## Finding the pressure that gives AlGa6InSb8 (F-43m) a desired density

We ask at which pressure the density of AlGa6InSb8 (F-43m) reaches 5.278 g/cm³, within 0.010 g/cm³, and answer this with PBE calculations in CP2K. Runs are available at 0, 0.5, 1, 1.5 and 2 GPa and at no other settings.

Our first calculation was done at 0 GPa. It yields 5.119 g/cm³.
The value so far is too low. Since pressure raises the density, the next run moved to 0.5 GPa, which gave 5.176 g/cm³.
A straight line through the last two runs reaches the target at about 1.39 GPa. The nearest available setting is 1.5 GPa, which gives 5.284 g/cm³.
This meets the target of 5.278 g/cm³ within the tolerance, which concludes the search.